Calculations with PBE in CP2K serve to locate the biaxial strain in the (11-20) plane at which Zn6Cd2Se3S5 (P3m1) reaches a band gap of 0.753 eV, within 0.009 eV. Structures used here come from an earlier relaxation with PBEsol. Only the settings 0, +0.5, +1 and +1.5 % were available for the runs.

At 0 %, the first run yields 0.878 eV. Starting at the edge of the range produced a result that was too high. The search therefore continues on the one remaining side with +0.5 %, for which the calculation gives 0.818 eV. According to a straight line through the two latest runs, the target should be met near +1.04 %. The nearest setting, +1 %, gives 0.753 eV. Here the target of 0.753 eV is met within the tolerance, after three runs in total.